Problem: determine the biaxial strain in the (0001) plane that gives AlGaIn2O6 (R3) a mean nearest-neighbour distance of 1.969 Å ± 0.002 Å. Method: PBE, as run in VASP 6.6.1. For this question, the available settings are -4.5, -3, -1.5 and 0 % only.

The search starts at −1.5 %. The result there is 1.982 Å. The value so far is too high. Since stretching a crystal usually moves its atoms apart, the next setting is −4.5 %, which gives 1.958 Å. A straight line through the last two points puts the target near −3.1 %. We run at −3 %, the nearest available setting, and obtain 1.970 Å. Since this value is within the tolerance, no further run is needed. In total, the search took three runs.